Which of 12 crystals that contain oxygen has a density of 5.5 g/cm³, within 0.1 g/cm³? To find out, the density is calculated for one candidate at a time with MACE-MPA-0 in MACE 0.3.16. The mean atomic mass is already known for every candidate, and the table below lists it.

| candidate | structure | mean atomic mass (u) |
|---|---|---|
| Ti2Sn3O10 | Cmmm | 40.79 |
| Al2SnPbO6 | R3 | 47.59 |
| MgCd2Sn3O6 | P3m1 | 58.44 |
| MgSnO3 | R32 | 38.20 |
| Ca2Cd2SO3 | P4/mmm | 48.13 |
| YCd4SbS2O2 | P4/mmm | 75.64 |
| Ba2LaPO6 | Fm-3m | 54.05 |
| BaSrZr2O6 | Pmm2 | 50.34 |
| KScNb2O6 | I-42m | 36.59 |
| ScGa3B4O12 | R32 | 24.47 |
| Ba4Hf3NbO12 | Im-3m | 68.48 |
| HfTiO4 | Pc | 48.39 |

Since earlier results for crystals that contain oxygen show that a higher mean atomic mass mostly goes with a higher density, the mean atomic mass of each candidate serves as a guide in choosing which one to try. The search begins with Ti2Sn3O10, which yields 5.7 g/cm³. Since the value lies above the target, we turn to a crystal with a lower mean atomic mass, namely MgSnO3 with 38.20 u, and obtain 5.5 g/cm³. With that, the search is over, since this crystal matches the target within the tolerance after two runs.